# Adjusting number of layers to reach a target electron affinity for SnO (P4/nmm)

The question is which number of layers brings the electron affinity of SnO (P4/nmm) to 2.6 eV, within 0.1 eV. It is answered by rev-vdW-DF2 calculations carried out with Quantum ESPRESSO. Runs are available at 1, 2, 3 and 4 layers and at no intermediate or further settings.

A first run at 4 layers results in 3.9 eV. The first run used a setting at one end of the available range, and the result was too high. Only settings on one side are therefore left, and 2 layers was run next. It gave 3.5 eV. Continuing in the same direction to 1 layer gives 2.5 eV, as the previous step was too short. The target is reached at 1 layer, where the value is 2.5 eV.